Screening of crystals that contain germanium for a given elastic constant C11

The aim was to find which of 12 crystals that contain germanium has an elastic constant C11 of 241.10 GPa, within 6.00 GPa. Candidates were calculated one after another using PET-OMat-S in UPET.

For each candidate, the volume per atom has been calculated previously. The values are collected below.

```
candidate,volume per atom (Å³)
Si3Ge5Sn3C (P3m1),23.495
Li3Ge2 (P4/mbm),16.975
CaRu2GeO6 (Fm-3m),11.977
Ge7Sn5 (R3),28.960
Gd3AlGe (Pm-3m),31.759
NaMgGa2Ge2 (P3m1),20.141
Pd3Ge (Cu3Au type),15.184
NiRuGe4 (R-3m),16.571
YTa3Mn3Ge6 (P6mm),16.789
HfGe2Sn (R3m),29.565
NiGeTeS (R3m),18.985
Si2Ge5C3 (R3m),15.424
```

In earlier results for crystals that contain germanium, crystals whose volume per atom is larger mostly have a lower elastic constant C11. We rely on this trend when selecting candidates.

The first candidate was Si2Ge5C3, with an elastic constant C11 of 139.36 GPa.

Since the value was below the target, we chose a crystal with a smaller volume per atom. The choice was CaRu2GeO6, at 11.977 Å³, which gave 238.11 GPa.

It is therefore the crystal that was looked for. The search required two runs.